Using Quantum ESPRESSO with PBEsol, we searched for the thickness of a film with (110) faces that brought the electron affinity of BN (zinc blende) to 5.912 eV, within a tolerance of 0.080 eV. Only the settings 3.8, 8.9, 14 and 19.1 Å were available for the calculations.

We started at 8.9 Å and obtained 4.473 eV. The first value was too low. To find the direction of change, a run at 19.1 Å was added, yielding 4.288 eV. Since the last change led away from the target, we reversed the direction to 3.8 Å and obtained 5.873 eV. The target of 5.912 eV was thus met within the tolerance, and no further runs were made.